# Screening crystals that contain germanium for net spin moment per atom

The task is to find a crystal with a net spin moment per atom of 0.202 μB, within 0.020 μB, among 11 crystals that contain germanium. The net spin moment per atom of each candidate is computed separately with PBEsol in CP2K. Values of volume per atom for the candidates, known from earlier calculations, are given in the table.

```
candidate           volume per atom (Å³)
VGe3 (Pm-3n)                       16.46
MnPtSiGe (P2_1)                    14.11
MnAg2GeTe4 (I-42m)                 25.50
Na3Cr3GeO8 (P2/m)                  10.88
Ta4Co7Ge6 (Im-3m)                  13.24
CoNi3GePb (P3m1)                   13.74
Co5Si3Ge2 (P2/m)                   11.27
CoRu3Si2Ge2 (Pm)                   13.68
LaCrGe3 (P6_3/mmc)                 19.11
MnGe3S4 (Pmmm)                     18.94
Co3RuSi3Ge (R3)                    11.66
```

For crystals that contain germanium, earlier results indicate that the net spin moment per atom is mostly larger where the volume per atom is larger. The choice of candidates follows this trend.

We begin with MnAg2GeTe4 and obtain 0.594 μB.

The value exceeds the target, so the choice moves to a smaller volume per atom. VGe3 (16.46 Å³) gives 0.434 μB.

The result exceeds the target. We therefore choose Na3Cr3GeO8, whose volume per atom is smaller (10.88 Å³), and obtain 0.200 μB.

This crystal is the one sought, and the search ends.